## Finding the strain along [100] under uniaxial stress that gives TaW (Amm2) a target volume per atom

This page tracks a search for the strain along [100] under uniaxial stress that brings the volume per atom of TaW (Amm2) to 16.995 Å³ within 0.010 Å³, with each run done in VASP at the PBE level. Only the settings -2.4, -1.2, 0, +1.2 and +2.4 % are available for runs, so the search is limited to these.

The search begins at −2.4 %, where the value is 16.921 Å³. Our current value is too low. Physics points the way here: stretching a crystal usually gives it more volume. Following that, we moved to 0 % and obtained 17.069 Å³. From a straight line through the previous two points, the target should lie at roughly −1.2 %. Running at the nearest setting, −1.2 %, gives 16.995 Å³. With that, the result sits within the tolerance of the target, and the search closes after three runs.